Which of 11 crystals of three elements has a density of 10.146 g/cm³, within 0.200 g/cm³? Candidates are calculated one by one, using PET-OMat-S in UPET. The candidates and their known mean atomic masses are listed below.

| candidate | structure | mean atomic mass (u) |
|---|---|---|
| Al2PtRh | C2/m | 88 |
| MnPtO3 | R3c | 60 |
| CoSiGe | half-Heusler | 53 |
| ZnGeN2 | R-3m | 42 |
| Zr3Hf2N5 | I4/mmm | 70 |
| Ta2SiGe | Pmmm | 116 |
| Mg6Se5S | P3m1 | 48 |
| TiSiO4 | P2_1/c | 23 |
| GdAgPb | P6_3/mmc | 157 |
| Si4GeSn3 | Cm | 68 |
| Zn2Fe3Ni5 | P4/mmm | 59 |

Among crystals of three elements, a higher mean atomic mass has generally gone with a higher density in earlier results, and the search is steered accordingly.

1. First candidate: Mg6Se5S, giving a density of 3.017 g/cm³.
2. This is below the target, so a crystal with a higher mean atomic mass was chosen next: GdAgPb, whose mean atomic mass is 157 u. It gives 10.249 g/cm³.

That identifies the crystal sought. The search is complete after two runs.